Tuning the volume per atom of Si6GeC5 (P31m) by biaxial strain in the (0001) plane

This section determines the biaxial strain in the (0001) plane at which the volume per atom of Si6GeC5 (P31m) reaches 12.439 Å³, within 0.040 Å³. The answer is obtained from PBE calculations in GPAW 26.7.0. The available runs are restricted to the settings -2, -1, 0, +1 and +2 %.

Starting at 0 %, the calculation returns 12.014 Å³. It is known that stretching a crystal usually gives it more volume. With the present value too low, the appropriate next setting is +1 %, and it gives 12.231 Å³.

The last two results, joined by a straight line, reach the target at roughly +2.0 %. At +2 %, the nearest available setting, the result is 12.450 Å³. The result agrees with the target of 12.439 Å³ within the tolerance, so no further run is needed.